The question here is which share of N replaced by P gives AlN (rock salt) a mean nearest-neighbour distance of 2.5003 Å, within 0.0200 Å, and we settled it with PET-OMAD-S calculations in UPET. Calculations are available only at 0, 25, 50, 75 and 100 %, so the answer is limited to these settings.

Starting at 0 %, we obtain 2.0235 Å.

With the first run at an extreme setting giving too low a value, there was only one way to go, and 50 % was run next, giving 2.2955 Å.

The change was in the right direction but too small, and the next run, at 100 %, goes further. It gives 2.5135 Å.

The result falls within the tolerance, so no further runs are needed. In total the search took three runs.